The task is to find the thickness of a film with (010) faces that brings the ionisation energy of CdGeN2 (Pna2_1) to 6.419 eV, within 0.002 eV. Each run is a calculation with HSEsol+SOC in the unnamed plane-wave code. Before these calculations, all structures were relaxed with HSE06. Runs are possible at 3.4, 6.9, 10.3 and 13.7 Å, and at no other setting.

The first setting is 6.9 Å. It gives 6.355 eV. The result lies too low. A single run cannot tell us the direction. A second run at 13.7 Å gives 6.418 eV. The target of 6.419 eV is thus met. The search required two runs.